## Finding the thickness of a hydrogen-capped film with (11-20) faces that gives SiGe (wurtzite) a target band gap

The goal is a band gap of 2.44 eV, within 0.05 eV, for SiGe (wurtzite), and the setting we vary is the thickness of a hydrogen-capped film with (11-20) faces. All runs use r2SCAN in VASP. Only the settings 5.9, 7.9, 9.9 and 11.9 Å are available for runs, so the search is limited to these.

A first run at 7.9 Å comes out at 1.97 eV. That is below the target. To see which way the value moves, we also ran at 11.9 Å and obtained 1.44 eV. That moved away from the target, so we turn around and try 5.9 Å, which yields 2.47 eV. This meets the tolerance, and the search is finished.